**Finding the strain along [11-20] under uniaxial stress that gives CdO (wurtzite) the right uniaxial stress**

The question is which strain along [11-20] under uniaxial stress gives CdO (wurtzite) a uniaxial stress of 0.3 GPa, within a tolerance of 0.1 GPa. Each step is a calculation with AM05, carried out in SIESTA. Because runs can only be performed at -2, -1, +1 and +2 %, the question comes down to choosing among these settings.

The first run, at +2 %, gives 0.8 GPa.

So far the result is too high. Physics offers a guide here: more stretching needs more tensile stress. Following that hint, the next run uses +1 % and yields 0.4 GPa.

The result sits close enough to the target to count as a hit, and the search finishes after two runs.